The task: find one of 11 crystals that contain tin whose band gap is 4.4 eV, within 0.2 eV. We calculate candidates one by one with HSE06 in VASP 6.6.1. All structures are first relaxed with PBEsol. Only then do we compute the values. The table gives the known mean atomic mass of each candidate.

| candidate | mean atomic mass (u) |
|---|---|
| Cd2Cu3AgSn2Se8 (C2) | 87 |
| Au2HgSnSe3S (Cm) | 123 |
| Hf3SnO8 (I-42m) | 65 |
| Si2Ge3Sn (Cmc2_1) | 65 |
| SnPbTeSe (R3m) | 133 |
| Mg2ZnSnO4 (P4/mmm) | 37 |
| SrTiSnPbO6 (Pmmm) | 56 |
| Si2GeSnO8 (Pmmm) | 31 |
| CdSnO3 (C2/m) | 56 |
| GeSnTe2 (Fd-3m) | 112 |
| Si2GeSnO8 (Cmmm) | 31 |

Earlier data on crystals that contain tin show a trend. Those with a higher mean atomic mass mostly have a smaller band gap. We let this trend guide the search.

1. First we calculate Au2HgSnSe3S. We get 0.2 eV.
2. The value falls short. We choose CdSnO3, whose mean atomic mass of 56 u is lower. The calculation yields 2.4 eV.
3. We need a higher value, so we move to a lower mean atomic mass. Si2GeSnO8 (Pmmm) has 31 u and gives 4.3 eV.

This is within the tolerance of the target, and the search stops after three runs.